At which share of S replaced by Se does the mean nearest-neighbour distance of ZrS2 (CdI2 type) reach 2.557 Å, within 0.006 Å? Calculations with PBE+D3(BJ) in the unnamed code answer this. Only the values 0, 25, 50, 75 and 100 % can be sampled in the calculations.

We start at 100 %. The result is 2.684 Å. Run one used the outermost setting, and the value came out too high. The remaining settings are all on one side. The search moved to 75 %. This run gave 2.617 Å. The last two runs, joined by a straight line, point to about 53 %. At 50 %, the nearest available setting, the result is 2.588 Å. A linear estimate from the last two runs puts the target near 23 %. The closest setting is 25 %. It gives 2.571 Å. A straight line through the last two runs reaches the target at about 4 %. The nearest available setting is 0 %, which gives 2.556 Å. This result lies close enough to the target of 2.557 Å. The search stops after five runs.